The change in volume per atom of point defects in crystals that contain selenium and the search for a match

There are 11 point defects in crystals that contain selenium to choose from. We want one with a change in volume per atom of -1.65 %, give or take 0.10 %. Each candidate is calculated in turn with PBE+D3(BJ) in VASP 6.6.1.

Earlier calculations give the distance to the site's neighbours of each candidate. The table lists them.

```
candidate    crystal structure                                                                 defect  mean distance to neighbours (Å)
HfPt2Te3Se3               P3m1                                             Sn-doped, cell of 36 atoms                            2.954
WMoSe2S2                  P3m1                                             Fe-doped, cell of 24 atoms                            2.388
Pt2TeSe2S                   Pm                                             Sb-doped, cell of 24 atoms                            2.666
GaInSeS                    R3m                                             Hg-doped, cell of 28 atoms                            2.668
Mo2SeS3                   P3m1                                              P-doped, cell of 24 atoms                            2.416
In2TeSe                    R3m                                             As-doped, cell of 28 atoms                            2.653
Al2SeS                   P-6m2  Sb-doped, −2.25% biaxial strain in the (0001) plane, cell of 32 atoms                            2.671
W2Mo2Se7S                 P3m1                                             Nb-doped, cell of 36 atoms                            2.565
Zr2HfSe6                 P-3m1                                                               12.5% Nb                            2.626
NbMoSe4                  P-6m2                                                                 25% Bi                            2.982
In4TeSe2S                 P3m1                                             Al-doped, cell of 32 atoms                            2.520
```

Earlier results for point defects in crystals that contain selenium show a pattern. Those with a larger distance to the site's neighbours mostly have a larger change in volume per atom. This guides the choice of the next candidate.

1. The search begins with As-doped In2TeSe. The calculation gives -1.32 %.
2. The result is above the target. We turn to a crystal with a smaller distance to the site's neighbours: Zr2HfSe6 with 12.5% Nb, at 2.626 Å. Its result is -1.67 %.

The result is within the tolerance of the target value. This crystal is the answer.